**Searching crystals that contain yttrium for a wanted band gap**

We search 9 crystals that contain yttrium for a band gap of 0.4 eV, within 0.1 eV. Each candidate needs its own calculation. These use SCAN in VASP. Structure relaxation was done separately, with r2SCAN. Each candidate comes with a known mean atomic mass. Here are the values.

| candidate | mean atomic mass (u) |
|---|---|
| Y6ScInN8 (P2/m) | 50.33 |
| Y2Sc2InN5 (C2/m) | 45.26 |
| LaYAl2O6 (P4/mmm) | 37.78 |
| YAg (CsCl type) | 98.39 |
| YAgSi (P-62m) | 74.95 |
| YSc4N5 (R-3m) | 33.88 |
| YSc5N6 (C2/m) | 33.14 |
| YPtSn (half-Heusler) | 134.23 |
| Y2O3 (Pn-3m) | 45.16 |

For crystals that contain yttrium, earlier results link two properties. A higher mean atomic mass mostly comes with a smaller band gap. We pick candidates with this in mind.

Y2O3 is calculated first. Its band gap is 0.0 eV.

The last result is too low. We therefore try YSc4N5, whose mean atomic mass of 33.88 u is lower. This gives 0.3 eV.

This crystal meets the tolerance. The search ends after two runs.